The task in this entry is to find the strain along [001] under uniaxial stress at which the volume per atom of Nb3Si (Pm-3n) comes to 16.318 Å³, with a tolerance of 0.009 Å³. I use PBEsol in ABINIT. The available settings are limited to 0, +0.8, +1.6 and +2.4 %. No other settings can be run.

The first run, at 0 %, gives 16.196 Å³.

The value so far is too low. Since stretching a crystal usually gives it more volume, I move to +1.6 %, which gives 16.315 Å³.

The result falls inside the tolerance, and I stop the search at this point.